The question here is what biaxial strain in the (0001) plane brings the density of Ga6AsN5 (P31m) to 5.92 g/cm³, within 0.01 g/cm³. Runs with PBE in VASP are used to find it. The settings covered by the runs are -0.8, 0, +0.8 and +1.6 %. No other settings can be checked with this data.

The first run, at +0.8 %, gives 5.78 g/cm³. The current value is too low, and stretching a crystal usually lowers its density. The search therefore moves to 0 %, which gives 5.85 g/cm³. The last two runs define a straight line that meets the target at about −0.80 %. The nearest setting available is −0.8 %, where the calculation gives 5.92 g/cm³. This is within the tolerance, and the search ends after three runs.